For CuBSe2 (I-42d), the biaxial strain in the (100) plane is varied until the maximum zone-centre phonon frequency without LO shift is 646.4 cm⁻¹ within 2.0 cm⁻¹. All runs use HISS+SOC in the unnamed plane-wave code. Calculations can be run at -4.5, -3, -1.5 and 0 % only.

The first run, at 0 %, gives 633.7 cm⁻¹. Because the first run, at the end of the range, already came out too low, the search moves to the remaining side and continues with -3 %: 661.0 cm⁻¹. The last two runs, joined by a straight line, put the target at about -1.4 %. The run at -1.5 %, nearest available, gives 647.3 cm⁻¹. The result is within the tolerance, and the search stops.

The following table collects the runs in the sequence in which they were performed.

| strain (%) | max. phonon at Γ, no LO shift (cm⁻¹) |
|---|---|
| 0 | 633.7 |
| -3 | 661.0 |
| -1.5 | 647.3 |